## Fe4N (Pm-3m): finding the pressure for a given volume per atom

We seek the pressure at which Fe4N (Pm-3m) has a volume per atom of 10.66 Å³ (tolerance 0.04 Å³). The volume per atom is calculated with PBE, using the unnamed plane-wave code. The runs are restricted to -2, 0, 0.3, 0.7, 1.5, 3, 5 and 10 GPa, and no other settings are available.

The first run, at 0 GPa, gives 10.85 Å³. The value so far is too high. Since pressure lowers the volume per atom, the next setting to try is 1.5 GPa, which gives 10.77 Å³. A straight line through the last two runs reaches the target at about 3.56 GPa. The nearest available setting is 3 GPa, which gives 10.68 Å³. That is close enough to the target, so we stop here.